**Searching crystals that contain lanthanum for a chosen density of states near the Fermi level**

This search goes through 8 crystals that contain lanthanum, calculating one density of states near the Fermi level at a time with AM05 in SIESTA, until one comes within 0.1 states/eV per atom of 0.8 states/eV per atom. The table below collects the volume per atom of the candidates, taken from earlier calculations.

| candidate | volume per atom (Å³) |
|---|---|
| La6InHgC2 (P4/mmm) | 27.465 |
| LaTiSO2 (P4/mmm) | 14.777 |
| SrLa (Cmmm) | 41.785 |
| La2AuPt (Amm2) | 25.459 |
| LaPb3 (Cu3Au type) | 29.782 |
| La6ZnInC2 (P4/mmm) | 27.472 |
| LaHg (CsCl type) | 28.118 |
| La2Bi (I4/mmm) | 33.520 |

We can narrow the search with a trend seen in earlier results for crystals that contain lanthanum: those with a larger volume per atom mostly also have a higher density of states near the Fermi level.

A first calculation for SrLa gives 1.6 states/eV per atom. Since the result is above the target, we look for a smaller volume per atom. La6InHgC2, at 27.465 Å³, gives 1.0 states/eV per atom. The linear estimate from the last two results is a volume per atom of about 22.692 Å³. The closest remaining candidate is La2AuPt, with 25.459 Å³, and it yields 0.8 states/eV per atom. That is close enough to 0.8 states/eV per atom, and the search among the crystals is complete.